Target: a net spin moment per atom of 1.092 μB for Fe3Se2S (P-6m2), with a tolerance of 0.006 μB. The setting to vary is the strain along [1-100] under uniaxial stress, and the calculations use PBE in GPAW. We can only run the calculations at -2.4, -1.6, -0.8 and 0 %.

At -2.4 %, the first result is 0.927 μB.

The value from the first run, made at the extreme setting, is too low. With only one direction left, we take -0.8 % next. The result is 1.111 μB.

The target lies between the results at -2.4 % and -0.8 %, so we run at -1.6 %, which lies between them. It gives 1.082 μB.

We end the search without a match. The neighbouring settings -1.6 % and -0.8 % bracket the target of 1.092 μB, yet both miss the tolerance. -1.6 % comes closest, giving 1.082 μB, and a linear estimate puts the target at about -1.32 %.

For reference, here are all the runs from this search, in the order they were carried out:

```json
[
  {"strain (%)": -2.4, "net moment per atom (μB)": 0.927},
  {"strain (%)": -0.8, "net moment per atom (μB)": 1.111},
  {"strain (%)": -1.6, "net moment per atom (μB)": 1.082}
]
```